The aim here is to find the share of P replaced by As at which AlP (R-3m) has a lattice parameter b of 3.9689 Å, to within 0.0090 Å. The runs were done with PBE in VASP 6.6.1. Bear in mind that we can only look at 0, 25, 50, 75 and 100 %, since those are the settings for which runs can be done here.

The first run, at 75 %, gives 4.0185 Å.

Too high so far, and one point is not enough to choose a direction. The second run, at 50 %, gives 3.9715 Å. The search is finished: the result lies within the tolerance, reached in two runs.